The question considered here is which of 11 crystals of space group C2 reaches a minimum direct gap of 4.41 eV to within 0.20 eV. Calculations in GPAW 26.7.0 with HSE06@PBE address it, candidate by candidate. The crystal structures used in these calculations had previously been relaxed with PBE. The following table lists the known mean atomic mass of each candidate.

```
candidate,mean atomic mass (u)
TaNbAg2O6,59
HfSi2O6,37
Hg4GeSnSe8,116
Zn2GeP2Br2,61
Zn2GeP2Cl2,48
AlGa2P3O12,25
Si3SnO8,28
HgCdSe2,118
Au2BiAsO8,67
Zn2GeP2I2,74
Al3B5N8,15
```

For crystals of space group C2, previous results suggest that the mean atomic mass and the minimum direct gap tend to move in opposite directions: those with a higher mean atomic mass mostly have a smaller minimum direct gap. This serves as a guide in the present search. The search begins with Au2BiAsO8, for which the calculation gives 2.53 eV. Since the result falls short of the target, the next candidate is chosen with a lower mean atomic mass. This is Zn2GeP2Cl2, with a mean atomic mass of 48 u, and its calculation yields 1.46 eV. With Zn2GeP2Cl2, the result diverged from the target in spite of the rule of thumb, which suggests that more than the mean atomic mass is involved. To raise the result, a candidate with a lower mean atomic mass is selected, namely Al3B5N8 (15 u). It yields 4.33 eV. With a value of 4.33 eV, Al3B5N8 lies within the tolerance of the target, and three runs suffice.